The aim is to find, among 12 crystals that contain lanthanum, a crystal whose elastic constant C33 is 295 GPa to within 8 GPa. Candidates were calculated one after another using SevenNet-0 in SevenNet.

Values of the mean nearest-neighbour distance from earlier calculations are available for all candidates and are shown in the table.

```
candidate,mean nearest-neighbour distance (Å)
LaNbSi2O8 (I-4m2),1.76
La2MnCoSi2 (P-4m2),2.59
Li3LaSeC (P3m1),2.37
LaGdO3 (P3m1),2.37
LaLuY2O6 (P3m1),2.31
LaTiSO2 (P4/mmm),2.25
LaTiSeO2 (P4/mmm),2.30
KLaRu2O6 (P4/mmm),2.14
La2HfPbO6 (R-3),2.20
LaTiTeO2 (P4/mmm),2.38
La2ZrPbO6 (R-3),2.23
NaLaTi2O6 (P4/mmm),2.10
```

Within crystals that contain lanthanum, the mean nearest-neighbour distance and the elastic constant C33 have mostly moved in opposite directions in earlier results, those with a larger mean nearest-neighbour distance having a lower elastic constant C33. The next candidate is chosen accordingly. For LaLuY2O6, the first candidate, the calculated elastic constant C33 is 153 GPa. As the result falls short of the target, the search moves to a smaller mean nearest-neighbour distance. The next candidate, NaLaTi2O6 (2.10 Å), yields 295 GPa. This is the crystal that was looked for, and the search concludes after two runs.